For LiNbGeO5 (Pnma), the share of Nb replaced by Ta giving a density of 4.29 g/cm³ within 0.08 g/cm³ is sought through SevenNet-l3i5 calculations in SevenNet. We considered exclusively the values 0, 25, 50, 75 and 100 %.

We start at 25 % and obtain 4.46 g/cm³.

Above target after one run, the search continues at 75 %, with a result of 5.22 g/cm³.

Going back the other way to 0 % gives 4.08 g/cm³.

Between the adjacent settings 0 % and 25 %, the results enclose the target of 4.29 g/cm³. Neither lies within the tolerance, however. The best available setting is 25 %, giving 4.46 g/cm³. A linear estimate puts the target at roughly 14 %.